**Search among crystals that contain carbon for a given mean nearest-neighbour distance**

Which of 11 crystals that contain carbon has a mean nearest-neighbour distance of 2.127 Å, within 0.020 Å? The mean nearest-neighbour distance is calculated with SCAN in VASP 6.6.1, one candidate at a time.

Known mean atomic masses of the candidates:

| candidate | structure | mean atomic mass (u) |
|---|---|---|
| Hf2SnC | P6_3/mmc | 121.93 |
| TaC | WC type | 96.48 |
| TaMoC2 | P-6 | 75.23 |
| Si4Ge2SnC3 | I-4m2 | 41.23 |
| Ta2AlC | R3m | 100.22 |
| TiNbCN | P4/mmm | 41.70 |
| PbC3 | P-4m2 | 60.81 |
| ZrHf2CN | R3m | 94.84 |
| SiC3 | P-4m2 | 16.03 |
| HfVWC2 | R3m | 87.46 |
| TiNbCN | Cm | 41.70 |

Guide for crystals that contain carbon, from earlier results: a higher mean atomic mass mostly comes with a larger mean nearest-neighbour distance.

For TaC, the first candidate, the result is 2.258 Å.

The result exceeds the target, so the search moves to a lower mean atomic mass: TaMoC2 (75.23 u) yields 2.103 Å.

Joining the last two results by a straight line points to a mean atomic mass of about 78.52 u. Among the rest, HfVWC2, at 87.46 u, is closest. Its result is 2.122 Å.

This crystal is the one looked for, found after three runs.